The effective electron mass of crystals of space group P-43m that contain phosphorus and selection of a candidate with the target value

For a set of 10 crystals of space group P-43m that contain phosphorus, a candidate with an effective electron mass of 0.45 mₑ, within 0.01 mₑ, was sought. The calculations were performed with VASP 6.6.1 and PBEsol, one candidate at a time.

Earlier calculations provide the band gap for every candidate. These values are given below.

| candidate | band gap (eV) |
|---|---|
| KSrIn3P4 | 0.34 |
| Al4SbP3 | 0.43 |
| Li4Zn4As3P | 0.89 |
| B4As3P | 1.06 |
| AlIn3P4 | 1.19 |
| Sn3P4 | 0.61 |
| Li4Zn4AsP3 | 0.88 |
| Ga4As3P | 0.73 |
| Al3InP4 | 1.64 |
| Al4As3P | 1.23 |

Candidates were selected with the help of earlier results for crystals of space group P-43m that contain phosphorus, which show that a larger band gap mostly coincides with a larger effective electron mass. Initially, Li4Zn4AsP3 was calculated, and its effective electron mass was found to be 0.29 mₑ. The result lay below the target. Accordingly, a candidate with a larger band gap was selected, namely Al4As3P (1.23 eV), which gave 0.31 mₑ. The value being below the target, the next candidate was Al3InP4, which has a larger band gap (1.64 eV). It gave 0.46 mₑ. With this value, the crystal sought was found, and no further candidates were examined.